# Searching crystals that contain silver for a target mean nearest-neighbour distance

Among 13 crystals that contain silver, we look for a mean nearest-neighbour distance of 2.917 Å within 0.020 Å. Candidates are run one after another with PET-OMAD-S in UPET.

Each candidate's mean atomic mass is known beforehand and given below.

| candidate | mean atomic mass (u) |
|---|---|
| TiAgIr2 (P4/mmm) | 135 |
| MgAg (R-3m) | 66 |
| CoAgO2 (R-3m) | 50 |
| LiIn2AgSe4 (I-4) | 83 |
| BaAgSb (P6_3/mmc) | 122 |
| AlGaAg2Se2S2 (P-4) | 67 |
| Zr4Ag4Si5Ge3 (I-42m) | 72 |
| MgAg2SnSe4 (I-42m) | 84 |
| AlAgSiTe2Se2 (C2) | 82 |
| Li2ScAg2 (C2/m) | 55 |
| Mg3CdAg4 (Im-3m) | 77 |
| Zn3CuAg (P3m1) | 74 |
| Ag3Sn (P-6m2) | 111 |

For crystals that contain silver, earlier results mostly pair a higher mean atomic mass with a larger mean nearest-neighbour distance. Candidates are picked with this in mind.

For LiIn2AgSe4, the first candidate, the result is 2.557 Å. The value lies below the target. Next is Ag3Sn, whose mean atomic mass of 111 u is higher, and it gives 2.886 Å. A linear estimate based on the last two results gives a mean atomic mass of about 114 u. Of the remaining crystals, BaAgSb is closest at 122 u, and its result is 3.046 Å. A mean atomic mass between 111 u and 122 u is what the results so far and the search rule ask for. None of the untried candidates has one, so the search closes without a hit. The nearest value was 2.886 Å, for Ag3Sn.